# Adjusting share of Se replaced by As to reach a set lattice parameter c in Bi2TeSe2 (R-3m)

This search looked for the share of Se replaced by As that brought the lattice parameter c of Bi2TeSe2 (R-3m) to 28.7275 Å, with a tolerance of 0.0300 Å, using PET-OMat-S+D3(BJ) in UPET. Only the settings 0, 7.14, 12.5 and 25 % were available for the runs.

A first calculation was made at 25 %. The result was 28.4732 Å.

The first run sat at one end of the range of settings and fell short of the target. With settings left on one side only, 12.5 % was chosen next. It gave 28.7406 Å.

This was within the tolerance of the target, and the search ended after two runs.

The runs, interpolated, gave about 13.11 % as the setting for exactly 28.7275 Å.